# Finding the biaxial strain in the (0001) plane that gives GaAlN2 (R3m) the wanted in-plane stress

Here the target is an in-plane stress of 4.096 GPa for GaAlN2 (R3m), within 0.800 GPa, and the quantity we vary is the biaxial strain in the (0001) plane. Calculations are done with PET-MAD-S 1.6 in UPET. Keep in mind that calculations are available only at -1.6, -0.8, +0.8 and +1.6 %, so the answer has to be one of these settings.

At +1.6 %, the first calculation yields 7.316 GPa. So far the result is too high. Recall that more stretching needs more tensile stress. Following that, we try +0.8 % next and obtain 3.779 GPa. The result lies within the tolerance, and we are done. The exact target of 4.096 GPa would lie at about +0.872 %, according to an interpolation between the runs.